Find, among 11 crystals of space group F-43m that contain fluorine, one with a formation energy of −3.0484 eV/atom within 0.0300 eV/atom. Each candidate is calculated in turn with PBE in GPAW. From earlier calculations, the candidates have the following values of volume per atom.

\begin{tabular}{lr}
\hline
candidate & volume per atom (Å³) \\
\hline
NaInGeF6 & 16.5 \\
NaTlGeF6 & 16.7 \\
CsNaGeF6 & 17.9 \\
CsRbSiF6 & 19.4 \\
CsRbVF6 & 20.2 \\
BaBIF4 & 19.9 \\
CsRbGeF6 & 20.2 \\
CsRbScInF6 & 20.7 \\
KNaGeF6 & 15.8 \\
PbBIF4 & 17.9 \\
SrBIF4 & 18.4 \\
\hline
\end{tabular}

Earlier results for crystals of space group F-43m that contain fluorine show that a larger volume per atom mostly goes with a lower formation energy. This guides the choice.

Candidate 1 is BaBIF4, which gives −2.8402 eV/atom. To bring the value down, we choose a larger volume per atom. CsRbScInF6 has 20.7 Å³ and gives −3.0417 eV/atom. The search ends here: this crystal is the one sought, after two runs.